### The search for a specified band gap among crystals of three elements

Using PBE in the unnamed code, we calculate the band gap of one candidate after another from 9 crystals of three elements until one comes within 0.20 eV of 5.30 eV. Before these calculations, the structures were relaxed with r2SCAN.

For each candidate we already know the mean atomic mass, as listed below.

| candidate | structure | mean atomic mass (u) |
|---|---|---|
| Ta3NbSi4 | Pmmm | 94 |
| TlAsF6 | R-3 | 49 |
| RbAsF6 | R-3 | 34 |
| NaAsF6 | R-3 | 26 |
| TaNb2C3 | Immm | 67 |
| TaNb2N3 | Immm | 68 |
| CsAsF6 | R-3 | 40 |
| TaNb2P3 | Immm | 77 |
| LiAsF6 | R-3 | 24 |

The choice is guided by earlier results for crystals of three elements, in which those with a higher mean atomic mass mostly have a smaller band gap.

The first candidate is TaNb2N3, whose band gap comes out as 0.00 eV. That is too low, so the next candidate is a crystal with a lower mean atomic mass: LiAsF6, whose mean atomic mass is 24 u. It gives 5.77 eV. Assuming a straight line through the last two results gives an estimated mean atomic mass of 28 u. Of the candidates still open, NaAsF6, with 26 u, is closest. It gives 5.37 eV. This crystal meets the requirement, and the search is complete.